The task: find, among 13 crystals of space group P-4m2, a crystal whose band gap comes within 0.05 eV of 0.20 eV. FLEUR MaX-R8.1 computes one candidate after the other with LDA. Before these calculations, PBE relaxes the crystal structures.

The following table gives the known mean atomic mass of each candidate.

```
candidate	mean atomic mass (u)
HgCdTe2	142
Cd2TeS	96
Fe3Co3Pt2	92
TiGeO4	31
Zn2SeS	60
Fe3Pd3Pt2	110
Cu2SeO	56
LaNbO4	49
CdHgS2	94
AlBP2	25
GaInSb2	107
Si3Ge	39
Al2SbAs	63
```

The search draws on a trend in earlier results for crystals of space group P-4m2. Those with a higher mean atomic mass mostly show a smaller band gap. The search starts with TiGeO4. Its band gap is 1.83 eV. Too high. We turn to Fe3Pd3Pt2, whose mean atomic mass is higher at 110 u, and obtain 0.00 eV. On a straight line, the target sits at a mean atomic mass around 101 u. We pick Cd2TeS, whose mean atomic mass of 96 u comes closest, and obtain 0.20 eV. That matches the target of 0.20 eV, and the search ends after three runs.